### Band gap screening of crystals that contain iron

Among 9 crystals that contain iron, we look for one whose band gap equals 1.80 eV within 0.10 eV. VASP calculates the band gap at the HSE06 level for one candidate at a time.

The table below lists the known mean atomic mass of each candidate.

| candidate | structure | mean atomic mass (u) |
|---|---|---|
| Sr2LuFeO6 | Fm-3m | 50.20 |
| Fe3Sn | Cu3Au type | 71.56 |
| NaFeBi2O6 | R3 | 59.28 |
| BiFeO3 | R3c | 62.56 |
| Sr2YFeO6 | Fm-3m | 41.60 |
| FePd3 | Cu3Au type | 93.78 |
| FeSi | P2_13 | 41.97 |
| NaFeSb2O6 | R3 | 41.83 |
| NaFeAs2O6 | R3 | 32.47 |

Within crystals that contain iron, a higher mean atomic mass mostly means a smaller band gap, as earlier results show. This trend steers the selection.

The search begins with NaFeSb2O6. Its band gap comes out at 2.95 eV. That is too high, so the next candidate has a higher mean atomic mass: NaFeBi2O6, at 59.28 u. It gives 1.50 eV. Fitting a straight line to the last two points gives a mean atomic mass of roughly 55.67 u. Of the remaining crystals, Sr2LuFeO6 comes closest at 50.20 u. It yields 1.81 eV. That value meets the target, which identifies this crystal and ends the search.